The aim is to find, among 10 crystals of space group P1, one with a band gap of 0.97 eV ± 0.10 eV. Candidates are calculated one by one with LDA in GPAW 26.7.0. Relaxation of the structures was done earlier with r2SCAN+D3(BJ), not with the method used here. Known values of the mean atomic mass for all candidates:

```
candidate   mean atomic mass (u)
P8Se11S                     57.4
In4Se3S                     91.0
H2SeO3                      21.5
Be4I5Br3                    75.9
GeSnSe2S2                   68.9
GeSn3Se4S4                  72.7
P8TeSe11                    62.2
In4SeS3                     79.3
HfW2MoSe8                  106.2
Ge3SnSe4S4                  65.1
```

The choice is guided by earlier results for crystals of space group P1. In these, the band gap is mostly smaller where the mean atomic mass is higher.

First candidate: Ge3SnSe4S4. Result: 1.34 eV.

Too high. Next is GeSnSe2S2, whose mean atomic mass is higher at 68.9 u. The result is 1.36 eV.

GeSnSe2S2 did not follow the expected trend. Its result moved away from the target, so the mean atomic mass does not explain everything. The search continues. To bring the value down, a crystal with a higher mean atomic mass is chosen. This is GeSn3Se4S4 (72.7 u), which gives 1.27 eV.

The result exceeds the target. We move to In4SeS3, with a higher mean atomic mass of 79.3 u, and get 1.02 eV.

This crystal matches the target. No further candidates are needed.